# Band gap of Ga5As2P3 (C2) as a function of thickness of a film with (100) faces

Problem: find the thickness of a film with (100) faces at which the band gap of Ga5As2P3 (C2) reaches 0.915 eV within 0.006 eV. The band gap is calculated with PBEsol in Quantum ESPRESSO. The set of permitted settings is restricted to 4.4, 8.7, 13.1 and 17.5 Å.

The first run, at 8.7 Å, gives 0.902 eV. Since the result lies below the target and one run fixes no direction, a further run is made at 17.5 Å. It yields 0.955 eV. The target lies between the results at 8.7 Å and 17.5 Å, so the next run is at 13.1 Å, between the two. It gives 0.918 eV. The deviation from 0.915 eV is within the tolerance. The search is complete after three runs.